This entry documents a search for the share of S replaced by Se at which TaCu3S4 (P-43m) attains a density of 5.2 g/cm³ (tolerance 0.1 g/cm³), using PBEsol in Quantum ESPRESSO 7.5. The search is restricted to the computed settings, namely 0, 25, 50, 75 and 100 %.

The first run, at 100 %, gives 6.6 g/cm³. A value that is too high at the outermost setting leaves only one direction open. This was the outcome of the first run, and the search continued with 75 %, which gave 6.3 g/cm³.

The previous step approached the target without reaching it. A run further on, at 50 %, yields 5.9 g/cm³. A linear estimate from the last two results places the target near 6 %. The closest setting, 0 %, gives 5.2 g/cm³. The search therefore ends, having required four runs in total.